The target is a volume per atom of 37.67 Å³ for KLaTe2 (R-3m), to within 0.20 Å³. The setting varied is share of La replaced by Y, and each run uses PBEsol in VASP 6.6.1. Runs exist for 0, 33.3, 66.7 and 100 % only.

The search begins at 66.7 %, with a result of 35.45 Å³.

This is too low. A single run does not show which way to go, so a second run is made at 100 %. It gives 34.32 Å³.

The last two runs, joined by a straight line, point to roughly 1 %. 0 % is the closest setting available and yields 37.66 Å³.

The search is complete after three runs, since the result lies within the tolerance.